The task: find the biaxial strain in the (10-10) plane at which the density of ZnSiN2 (R3m) comes to 4.719 g/cm³, within 0.020 g/cm³. The runs use PET-OMAD-S in UPET 0.3.1. Only a limited set of settings is available. It consists of -3, -1.5, 0, +1.5 and +3 %.

First try: 0 %. This gives 4.819 g/cm³.
Our value is too high. Because stretching a crystal usually lowers its density, the search moves toward +1.5 %. That run gives 4.727 g/cm³.
This is within the tolerance. The search ends.